At which share of Ti replaced by Si does the mean nearest-neighbour distance of TiO2 (I4_1/amd) come to 1.839 Å, to within 0.009 Å? We answer this question with PET-MAD-S 1.6 calculations in UPET. The admissible settings for a run are 0, 25, 50, 75 and 100 %. No other values can be treated.

The calculation at 0 %, our starting point, gives 1.933 Å.

The first run was made at the extreme setting, and the value obtained is too high. Only settings on one side remain, so 50 % is taken next. It gives 1.791 Å.

From a linear estimate based on the last two runs, the target should be reached at about 33 %. The run at 25 %, the nearest possible setting, gives 1.842 Å.

At 25 % we obtain 1.842 Å, which is within the required tolerance of the target. This concludes the search after three runs.